Here it is shown how one of 12 crystals that contain niobium can be found with a density of states near the Fermi level within 0.02 states/eV per atom of 0.55 states/eV per atom. Each calculation is made with HSE06 in the unnamed code and covers a single candidate.

Before the search is started, the known values of volume per atom for the candidates are listed, taken from earlier calculations.

| candidate | volume per atom (Å³) |
|---|---|
| NbW (Cmmm) | 16.605 |
| Ta4NbMo (C2/m) | 17.615 |
| NbV2Si6 (C222) | 13.117 |
| Nb2CoSi2 (Immm) | 13.846 |
| NbN (WC type) | 10.659 |
| NbWMo2 (P4/mmm) | 15.993 |
| NbRu3 (P6_3/mmc) | 14.263 |
| Nb2AlC (R-3m) | 14.656 |
| Hf5NbC3 (P31m) | 16.088 |
| NbV2C (Cmcm) | 11.652 |
| Nb2VCN2 (I4/mmm) | 10.248 |
| Nb3W (Fm-3m) | 17.165 |

In earlier results for crystals that contain niobium, crystals with a larger volume per atom mostly showed a higher density of states near the Fermi level. Candidates are therefore picked with this trend in mind. The calculation is first made for Nb2CoSi2, giving 0.44 states/eV per atom. The value is too low. The next candidate is therefore Nb2AlC, whose volume per atom of 14.656 Å³ is larger, and 0.44 states/eV per atom is found for it. The result lies below the target. For this reason Hf5NbC3 is taken next, as its volume per atom is larger (16.088 Å³). A value of 0.55 states/eV per atom is obtained. This crystal is therefore the one that was looked for, and the search is complete.